Goal: among 10 crystals of two elements, find one whose maximum zone-centre phonon frequency without LO shift is 487.65 cm⁻¹ within 20.00 cm⁻¹. Method: PET-OMat-S+D3(BJ) calculations in UPET, one candidate after another. Before choosing, we collect what is already known. Earlier calculations provide the volume per atom for each candidate:

| candidate | structure | volume per atom (Å³) |
|---|---|---|
| MoSi2 | P6_422 | 13.1 |
| In2Se3 | Cmc2_1 | 27.1 |
| SnC | zinc blende | 16.0 |
| CdSe | wurtzite | 28.7 |
| CdTe | wurtzite | 34.7 |
| ZnS | zinc blende | 19.5 |
| PbO | P4/nmm | 20.1 |
| GaAs | wurtzite | 23.0 |
| BP | wurtzite | 11.4 |
| BaSe3 | C2/m | 28.8 |

For crystals of two elements, earlier results give a useful rule: when the volume per atom is larger, the maximum zone-centre phonon frequency without LO shift is mostly lower. The choice below follows this rule.

First, BP is calculated. The result is a maximum zone-centre phonon frequency without LO shift of 819.10 cm⁻¹. This is too high, so the next candidate should have a larger volume per atom. We take GaAs, whose volume per atom is 23.0 Å³. It gives 263.14 cm⁻¹. Linear estimate: a volume per atom of about 18.3 Å³. Nearest candidate left: ZnS, with 19.5 Å³. Result: 277.31 cm⁻¹. This is too low, so the next candidate should have a smaller volume per atom. We take MoSi2, whose volume per atom is 13.1 Å³. It gives 433.03 cm⁻¹. No crystal was found. To see why the search stops, compare two facts. First, the results so far and the search rule require a volume per atom between 11.4 Å³ and 13.1 Å³. Second, none of the candidates not yet tried lies in that range. The result nearest to the range was 433.03 cm⁻¹, for MoSi2.